Using LDA in VASP, the minimum direct gap of ZnS (zinc blende) is calculated at several values of the biaxial strain in the (001) plane until it comes to 2.040 eV, within 0.009 eV. The available settings are -2, -1, 0, +1 and +2 %. Runs at other values are not possible.

At 0 % the result is 2.134 eV. This is too high, and one run does not show which way to go, so a second run is made at -1 %. It gives 2.141 eV. The value moved further from the target, so the next setting, +1 %, lies on the other side. It gives 2.046 eV. This is within the tolerance, so the search stops here.